The objective is to find, among 13 crystals of space group P4/mmm that contain platinum, a crystal whose c-axis phonon-limited resistivity at 300 K is 8.1 μΩ cm within 0.7 μΩ cm. Each candidate is calculated separately with PBEsol in the unnamed plane-wave code. The table below lists the Fermi velocity of each candidate, as known from earlier calculations.

| candidate | mean Fermi velocity (×10⁵ m/s) |
|---|---|
| CdPt | 10.193 |
| AlCuPt2 | 6.102 |
| Al2PtRu | 7.754 |
| PtWMo2 | 6.057 |
| CuPt | 3.724 |
| ZnPt | 11.412 |
| Al2PtMo | 3.607 |
| NbPtRu2 | 4.581 |
| Pt3Ru | 3.658 |
| NbPtRh2 | 3.802 |
| NiCu2Pt | 2.637 |
| MgTaPt2 | 6.460 |
| TiAl2Pt | 3.714 |

Within crystals of space group P4/mmm that contain platinum, earlier results show a lower c-axis phonon-limited resistivity at 300 K for most of those with a higher Fermi velocity. This serves as a guide in choosing among the candidates.

1. The first candidate is Al2PtMo, whose c-axis phonon-limited resistivity at 300 K comes out as 27.8 μΩ cm.
2. The result lies above the target, so ZnPt is taken next because of its higher Fermi velocity of 11.412 ×10⁵ m/s. It gives 2.4 μΩ cm.
3. Using a linear estimate from the last two results, the target corresponds to a Fermi velocity of about 9.660 ×10⁵ m/s. CdPt is closest with 10.193 ×10⁵ m/s, and its calculation yields 2.6 μΩ cm.
4. The result lies below the target, so Al2PtRu is taken next because of its lower Fermi velocity of 7.754 ×10⁵ m/s. It gives 4.1 μΩ cm.
5. With the result too low, a candidate with a lower Fermi velocity is selected, namely AlCuPt2 at 6.102 ×10⁵ m/s. It yields 9.8 μΩ cm.
6. From a straight line through the previous two results, the target should lie at a Fermi velocity of about 6.595 ×10⁵ m/s. The nearest remaining crystal, MgTaPt2 at 6.460 ×10⁵ m/s, gives 7.3 μΩ cm.

After six runs, no untried candidate lies within the expected range of Fermi velocity, which runs from 6.102 ×10⁵ m/s to 6.460 ×10⁵ m/s. The nearest value recorded was 7.3 μΩ cm, for MgTaPt2. The search therefore ends here without a result.